The aim of this part of the work was to locate the share of F replaced by H for which the shear modulus of NaF (rock salt) equals 19 GPa within a tolerance of 1 GPa. The calculations were carried out with PW91 in GPAW. Since runs are possible only at 0, 25, 50, 75 and 100 %, the answer is restricted to these values.

The search started from 25 %, which gives a value of 27 GPa. The value is above the target, but a single point cannot reveal which way to move, so a further calculation at 0 % was performed. It gives 31 GPa.

Drawing a straight line through the last two points suggests that the target is reached at roughly 75 %. At the nearest available setting, 75 %, the calculation yields 22 GPa. A straight line through the last two results reaches the target at about 100 %. The nearest available setting is 100 %, which gives 19 GPa. The result is thus within the tolerance, and the search concluded after four runs in total.

The runs described above are summarized in the following table in the sequence in which they were made.

| share replaced (%) | shear modulus (GPa) |
|---|---|
| 25 | 27 |
| 0 | 31 |
| 75 | 22 |
| 100 | 19 |